Selecting from crystals that contain cadmium by band gap

Aim: among 15 crystals that contain cadmium, find one with a band gap of 0.441 eV, within 0.100 eV. Candidates are calculated one by one with AM05 in VASP 6.6.1. All structures had been relaxed with r2SCAN prior to the calculations. The table gives the known mean atomic mass of each candidate.

```
candidate       structure  mean atomic mass (u)
Cd3Te2S                Cm                   104
CdCl2                Pbcn                    61
Y2CdP2Br2             R3m                    73
Cd2SnO4              Pbam                    58
Mg2Zn5CdO8             P1                    38
Cd4Hg4Te6SeS         Pmm2                   133
Al2GaCd3Bi3Te3         Cm                   123
Cd5HgTe4Se2          P3m1                   119
MgCd5Te4Se2          P3m1                   105
CdBi2O6            Pmn2_1                    70
CdCl2                Pnnm                    61
Zn3CdTe4            P-43m                   102
ZnCdSe2             P-4m2                    84
Ga2CdS4            spinel                    54
Cd3HgSe4             R-3m                   107
```

Guide for the search: in crystals that contain cadmium, earlier results pair a higher mean atomic mass mostly with a smaller band gap. For Cd3HgSe4, calculated first, the result is 0.000 eV. Being below the target, this result points to a crystal with a lower mean atomic mass. Zn3CdTe4, whose mean atomic mass is 102 u, gives 0.985 eV. Since the value is above the target, MgCd5Te4Se2 follows, with its higher mean atomic mass of 105 u. It gives 0.454 eV. This crystal is the one sought. Search complete.